Search over biaxial strain in the (10-10) plane for a target mean nearest-neighbour distance of IrRu (WC type)

At which biaxial strain in the (10-10) plane does the mean nearest-neighbour distance of IrRu (WC type) reach 2.6689 Å, within 0.0020 Å? Calculations with PBEsol in VASP are used to find it. The available settings are -1, -0.5, 0, +0.5 and +1 %, and runs at any other setting are not possible.

The first run, at 0 %, gives 2.6628 Å.

The search moves to +0.5 %, because the value is too low and stretching a crystal usually moves its atoms apart. At +0.5 % the result is 2.6696 Å. This is within the tolerance, and the search ends after two runs.